The question here is which of 11 crystals of space group Cmcm has a minimum direct gap of 6.4 eV, within 0.2 eV. The minimum direct gap is calculated with PBEsol in GPAW 26.7.0, one candidate at a time. The structures used here are not relaxed with the same method. They were relaxed earlier with PBE.

Each candidate's mean atomic mass is known in advance and appears in the table below.

| candidate | mean atomic mass (u) |
|---|---|
| CsAu2Br3 | 127.8 |
| KZrAgS3 | 55.7 |
| KZrCuS3 | 48.3 |
| LiTaO3 | 47.2 |
| MgTi2O5 | 25.0 |
| CaLiF3 | 20.8 |
| NaBF4 | 18.3 |
| CaBi2O4 | 74.6 |
| CsAu2I3 | 151.3 |
| NaTaO3 | 50.4 |
| CuBiSCl2 | 75.1 |

Among crystals of space group Cmcm, a higher mean atomic mass has mostly gone with a smaller minimum direct gap in earlier results. We use this to pick the next candidate.

The search begins with NaTaO3, and the result is 3.7 eV. Too low. Moving to a lower mean atomic mass, the search takes NaBF4, at 18.3 u, which returns 8.0 eV. From a linear estimate based on the last two results, the target should lie at a mean atomic mass of roughly 30.2 u. We take MgTi2O5, whose mean atomic mass of 25.0 u is nearest, and get 2.8 eV. The value lies below the target. The next candidate, CaLiF3, has a lower mean atomic mass of 20.8 u and yields 6.5 eV. This crystal is the one the search was for. It took four runs to find it.